The target is a band gap of 4.5 eV for YAlO3 (R32), to within 0.1 eV. Runs with MS2 in GPAW at different values of the biaxial strain in the (0001) plane are used to locate it. These calculations start from structures that had previously been relaxed with r2SCAN. The calculations are restricted to the following settings: -2, -1, 0, +1 and +2 %.

The first run, at +1 %, gives 4.3 eV. The first value is too low. A run at -1 % is needed to establish the direction, and it gives 4.7 eV.

A straight line through the last two runs reaches the target at about 0.0 %. The nearest available setting is 0 %, which gives 4.5 eV. This is within the tolerance, and the search ends with three runs in total.

The table below lists all runs described above, in the order in which they were made.

| strain (%) | band gap (eV) |
|---|---|
| 1 | 4.3 |
| -1 | 4.7 |
| 0 | 4.5 |